# A search among crystals of three elements for a given density

Goal: find, among 9 crystals of three elements, a crystal whose density is within 0.3 g/cm³ of 7.7 g/cm³. The density of each candidate is calculated separately with MACE-MPA-0 in MACE 0.3.16. The mean atomic mass of each candidate, known beforehand, is listed here.

```
candidate  structure  mean atomic mass (u)
HfSi3C4         P3m1                 38.85
PtIrO4          Pmmm                 75.22
SrMoO4        I4_1/a                 41.26
Mg5Zn2O7        R-3m                 26.02
AlCuRh2         Pmm2                 74.09
Mg2ScTa         Pmm2                 68.63
Hf6GaPb         Pm-3                168.48
Pd4SeO3        I-42m                 69.08
TiNi4As2    P4_2/mnm                 61.78
```

Within crystals of three elements, earlier results link a higher mean atomic mass to a higher density in most cases. Candidates are chosen with this in mind.

The search begins with AlCuRh2, which gives 9.1 g/cm³.

Above target, so the search moves to TiNi4As2, with a lower mean atomic mass (61.78 u), and obtains 7.8 g/cm³.

This value matches the target of 7.7 g/cm³ within the tolerance, so the search ends with this crystal.